Among 9 films with (11-20) faces, I search for an ionisation energy of 5.366 eV within 0.040 eV, using PBEsol in GPAW for one candidate after another. I list below the band gap of each candidate, as known from earlier calculations.

| candidate | crystal structure | film | band gap (eV) |
|---|---|---|---|
| SiC(11-20) | wurtzite | 4.6 Å, H-capped | 3.49 |
| MgZnO2(11-20) | – | 8 Å, Mg at the surface | 0.93 |
| GeSn2C(11-20) | R3m | 7.8 Å | 0.15 |
| Cd2PI(11-20) | R3m | 8.7 Å | 1.40 |
| AlInO3(11-20) | R3m | 8.1 Å | 1.61 |
| InBP2(11-20) | P3m1 | 7.2 Å | 0.53 |
| Pb3SeS2(11-20) | P-3m1 | 8.4 Å | 1.17 |
| In2CS(11-20) | P3m1 | 5.7 Å | 0.20 |
| Al2TeC(11-20) | R3m | 9.1 Å | 0.42 |

In earlier results for films with (11-20) faces, the ionisation energy mostly rises with the band gap, so a larger band gap points to a higher ionisation energy. I picked candidates on that basis.

Starting with Pb3SeS2(11-20), I obtain an ionisation energy of 4.636 eV.

Too low, so next comes AlInO3(11-20) with a larger band gap of 1.61 eV, giving 6.569 eV.

A straight line through the last two results puts the target at a band gap of about 1.34 eV. Of the remaining candidates, Cd2PI(11-20) comes nearest (1.40 eV), and it gives 5.348 eV.

With this result, the search is complete. This is the crystal I was after.